The task was to find which of 13 silver-doped crystals had a substitution energy of 1.42 eV, within 0.10 eV. The substitution energy was calculated with PBE in the unnamed code for one candidate at a time. Earlier calculations had given the change in volume per atom for each candidate, as shown in the following table.

```
candidate  crystal structure                      defect  change in volume (%)
Mg6AlSn                P-6m2  Ag-doped, cell of 24 atoms                 −1.20
RuSb2                   Pnnm  Ag-doped, cell of 24 atoms                  2.52
FeNi6Pt               P4/mmm  Ag-doped, cell of 32 atoms                  0.34
AlCuSiSe4               Ama2  Ag-doped, cell of 42 atoms                  1.43
MgZnO2                 P-4m2  Ag-doped, cell of 32 atoms                  1.71
LuNi2B2C              I4/mmm  Ag-doped, cell of 30 atoms                  2.78
MnAl2O4               spinel  Ag-doped, cell of 56 atoms                  0.70
Li3Al2Pd3               Pmm2  Ag-doped, cell of 32 atoms                  0.93
CoSi               CsCl type  Ag-doped, cell of 32 atoms                  3.19
CuAu4                   R-3m  Ag-doped, cell of 35 atoms                 −0.07
Cu5Au2Pd              P4/mmm  Ag-doped, cell of 32 atoms                 −0.05
CoCuSi4                 R-3m  Ag-doped, cell of 24 atoms                  3.21
MgZnSe2                  R3m  Ag-doped, cell of 28 atoms                  1.04
```

Since earlier results for silver-doped crystals mostly paired a larger change in volume per atom with a higher substitution energy, this was used to decide which candidate to try.

First, Ag-doped Li3Al2Pd3 was calculated, giving a substitution energy of 0.81 eV. Because the result was too low, the search turned to a larger change in volume per atom. Ag-doped AlCuSiSe4, with a change in volume per atom of 1.43 %, gave 0.27 eV. Against the rule of thumb, Ag-doped AlCuSiSe4 took the result further from the target. The change in volume per atom was clearly not the only thing that counted, and the search went on. To bring the value up, a candidate with a larger change in volume per atom was needed. The choice was Ag-doped RuSb2, at 2.52 %, and its result was 1.32 eV. This crystal was therefore the one sought, found after three runs.